The aim here is to find the biaxial strain in the (0001) plane at which LiHg3 (P6_3/mmc) has a density of 12.53 g/cm³, within 0.02 g/cm³, using PBEsol calculations in the unnamed plane-wave code. Runs are possible at 0, +1.2, +2.4 and +3.6 % and at no other setting.

The first run, at +3.6 %, gives 12.15 g/cm³. At this point the result is too low. It is known that stretching a crystal usually lowers its density, so the search moves to +1.2 %, obtaining 12.43 g/cm³. A straight line through the last two runs reaches the target at about +0.3 %. The nearest available setting is 0 %, which gives 12.52 g/cm³. This meets the target of 12.53 g/cm³ within the tolerance, which concludes the search.